Search among 10 crystals that contain sulfur for an electronic permittivity of 3.00, within 0.08. Method: PBEsol in Quantum ESPRESSO, one candidate per run.

Band gap from earlier calculations, by candidate:

| candidate | structure | band gap (eV) |
|---|---|---|
| Mg4Te2SeS | P-42m | 1.7 |
| MgCd3SeS3 | R3m | 1.3 |
| KAg2PS4 | I-42m | 1.2 |
| MgCd2S3 | P3m1 | 1.5 |
| Ba4SeS3 | Pm-3m | 2.0 |
| Zn2SeS | P-4m2 | 1.6 |
| Cs2S | P6_3/mmc | 2.2 |
| Sr4Se3S | Pm-3m | 2.1 |
| MgSc2S4 | spinel | 1.5 |
| K5PS4Cl2 | Amm2 | 2.8 |

The choice relies on earlier results for crystals that contain sulfur: where the band gap is larger, the electronic permittivity is mostly lower.

1. The first candidate is MgSc2S4, with an electronic permittivity of 6.61.
2. Above target. K5PS4Cl2, whose band gap is larger at 2.8 eV, gives 2.96.

This crystal matches the target of 3.00. The search ends after two runs.